For BaTiO3 (R3m), the question is which share of Ti replaced by Sn gives a volume per atom of 14.7 Å³, within 0.1 Å³. Calculations with PBE, run in VASP, are used to answer it. The runs were limited to 0, 25, 50, 75 and 100 %, and any answer has to be chosen from among these settings.

At 25 %, the starting point, the result is 13.8 Å³. The value falls short of the target, but from one run the direction cannot be known. A second run at 0 % gives 13.5 Å³. A straight line through the last two runs reaches the target at about 100 %. The nearest available setting is 100 %, which gives 14.7 Å³. This is close enough to 14.7 Å³ to stop, after three runs in total.